Matching a target electron affinity within films with (001) faces

To find an electron affinity of 6.396 eV within 0.200 eV among 12 films with (001) faces, candidates are calculated one at a time with r2SCAN in VASP. The structures had been relaxed with PBEsol before these calculations. Previously calculated band gaps of the candidates are given in the table below.

```
candidate,crystal structure,film,band gap (eV)
GeSnO4(001),P-42_1m,6.1 Å,1.9
Rb2CaH4(001),–,"15 Å, H at the surface",3.7
ZrHfO4(001),P2_1,10.5 Å,2.7
Si3Ge2(001),C2/m,"16.0 Å, H-capped",1.2
HfO2(001),I4_1/amd,13.1 Å,4.1
SrS(001),rock salt,14.9 Å,2.8
SiGe2F(001),–,"10 Å, H-capped, F at the surface",0.9
CaTiO3(001),Pnma,8.0 Å,2.7
Si5Se2O8(001),–,"9 Å, Se at the surface",2.9
PbTe(001),rock salt,19.3 Å,1.2
SiGeO4(001),P-42_1m,11.2 Å,1.5
CsBr(001),rock salt,3.6 Å,4.9
```

Previous results for films with (001) faces link a larger band gap mostly to a smaller electron affinity, and the choice is based on this.

First, Rb2CaH4(001) is calculated, giving 0.538 eV.

A smaller band gap should raise the result, so SiGe2F(001) (0.9 eV) is calculated next, giving 6.294 eV.

This crystal matches the target of 6.396 eV within tolerance and is the one sought, found after two runs.